## Search over biaxial strain in the (100) plane for a prescribed density of Ga5In2As7 (Cm)

The aim here is to find the biaxial strain in the (100) plane for which Ga5In2As7 (Cm) has a density of 5.332 g/cm³, to within 0.020 g/cm³. Calculations were carried out with VASP at the r2SCAN level. Runs are available at -2.4, -1.2, 0, +1.2 and +2.4 % and at no other settings.

We began at 0 %, which yields 5.385 g/cm³. The value obtained so far is too high. Since stretching a crystal usually lowers its density, the next run was made at +1.2 %, which gives 5.294 g/cm³. Between the neighbouring settings 0 % and +1.2 % the result passes through the target of 5.332 g/cm³, but neither setting itself comes within the tolerance. The best available result is therefore that for +1.2 %, 5.294 g/cm³. On a linear interpolation, the target corresponds to about +0.7 %.